What we want is the strain along [100] under uniaxial stress at which BaRh2As2 (I4/mmm) has a volume per atom of 21.337 Å³, give or take 0.010 Å³. To find it, we run r2SCAN calculations in VASP. Here the choice is fixed in advance: a run is possible at -1, 0, +1 and +2 % and at no other setting.

Starting with 0 %, the result is 21.407 Å³.

With the value too high, and given that stretching a crystal usually gives it more volume, the next setting to try is -1 %. It gives 21.335 Å³. So we are within the tolerance of the target and can stop here.